**Selecting a candidate by basal-plane product of resistivity and mean free path from crystals of three elements**

This memo reports a search among 14 crystals of three elements for one with a basal-plane product of resistivity and mean free path of 8.832 ×10⁻¹⁶ Ω m², to within 0.500 ×10⁻¹⁶ Ω m². Candidates are calculated one after another with PBE using VASP.

From earlier calculations, the volume per atom of each candidate is:

```json
[
  {"candidate": "Al2CuRh (P4/mmm)", "volume per atom (Å³)": 13.47},
  {"candidate": "Al3Ni2Rh (P-3m1)", "volume per atom (Å³)": 12.69},
  {"candidate": "ZrWN (P3m1)", "volume per atom (Å³)": 14.12},
  {"candidate": "LaAl3Cu (I4mm)", "volume per atom (Å³)": 19.80},
  {"candidate": "Zr2CrN3 (I4/mmm)", "volume per atom (Å³)": 11.38},
  {"candidate": "HfNb2N3 (I4/mmm)", "volume per atom (Å³)": 11.18},
  {"candidate": "TaAl2Ru3 (P4/mmm)", "volume per atom (Å³)": 14.44},
  {"candidate": "Ti2AlCu (P3m1)", "volume per atom (Å³)": 15.70},
  {"candidate": "TaNi2Ru (P4/mmm)", "volume per atom (Å³)": 13.22},
  {"candidate": "Zn2CdSb2 (P-3m1)", "volume per atom (Å³)": 24.90},
  {"candidate": "AlNiRh (P3m1)", "volume per atom (Å³)": 13.13},
  {"candidate": "Ni3AuSn2 (P-3m1)", "volume per atom (Å³)": 15.31},
  {"candidate": "MoSiGe (I4mm)", "volume per atom (Å³)": 14.48},
  {"candidate": "HfTi2N3 (I4/mmm)", "volume per atom (Å³)": 10.44}
]
```

Among crystals of three elements, a larger volume per atom has mostly gone with a larger basal-plane product of resistivity and mean free path in earlier results, and the search uses this as a guide.

A first calculation for Zr2CrN3 returns 8.158 ×10⁻¹⁶ Ω m².

The value is below target. A larger volume per atom should help, so Al3Ni2Rh (volume per atom 12.69 Å³) was run next and gives 8.490 ×10⁻¹⁶ Ω m².

Since this crystal fits, the search stops after two runs.